Among 10 crystals of space group P-6m2, we look for a band gap of 2.0 eV. A deviation of up to 0.1 eV is accepted. Candidates are calculated one by one with PBE0, using PySCF. The structures used here come from an earlier relaxation with rev-vdW-DF2.

For every candidate, we already know the mean atomic mass:

| candidate | mean atomic mass (u) |
|---|---|
| B2PN | 16.7 |
| WMoS4 | 68.0 |
| B2SbN | 39.3 |
| WMoSe4 | 99.3 |
| ZnCdSeS | 72.2 |
| ZnPbSeS | 95.9 |
| B4PN3 | 14.5 |
| WMoTe4 | 131.7 |
| ZnSnSeS | 73.8 |
| ZnGeSeS | 62.3 |

Earlier results for crystals of space group P-6m2 show that a higher mean atomic mass mostly goes with a larger band gap. This guides the choice.

We calculate B4PN3 first. It gives 1.0 eV.

Below the target. Next candidate: ZnGeSeS, with a higher mean atomic mass of 62.3 u. Result: 1.7 eV.

From a straight line through the two most recent points, a mean atomic mass of about 82.8 u is expected to meet the target. Among those left, ZnSnSeS (73.8 u) is nearest, and its result is 2.1 eV.

So the search ends with this crystal, close enough to 2.0 eV.